Our goal is a crystal with a mean nearest-neighbour distance of 1.96 Å, allowing 0.01 Å either way. There are 10 crystals of space group R-3 that contain oxygen to choose from, and each calculation, done with r2SCAN+rVV10 in VASP, covers one of them. The table below gives the mean atomic mass of each candidate, which is known beforehand.

| candidate | mean atomic mass (u) |
|---|---|
| ZrSn3O8 | 47.95 |
| Na2NbSbO6 | 35.66 |
| Li2NbSbO6 | 32.45 |
| Mn3MoO6 | 35.68 |
| La2AlGaO6 | 47.05 |
| Mn3TeO6 | 38.84 |
| CaMgC2O6 | 18.44 |
| Li2SbPO6 | 26.26 |
| CaLa2BiO6 | 62.29 |
| CaSnO3 | 41.36 |

Among crystals of space group R-3 that contain oxygen, a higher mean atomic mass has mostly gone with a larger mean nearest-neighbour distance in earlier results, which tells us where to look.

1. As a first try we take La2AlGaO6. The calculated mean nearest-neighbour distance is 2.02 Å.
2. Too high a result points to a lower mean atomic mass, and CaSnO3, at 41.36 u, is calculated next, yielding 2.10 Å.
3. So CaSnO3 did not behave as the rule of thumb predicts. The mean atomic mass does not tell the whole story, but we continue the search. Since the result exceeds the target, the next candidate has a lower mean atomic mass. This is Li2NbSbO6 (32.45 u), which gives 1.96 Å.

This crystal meets the target, and we have found it after three runs.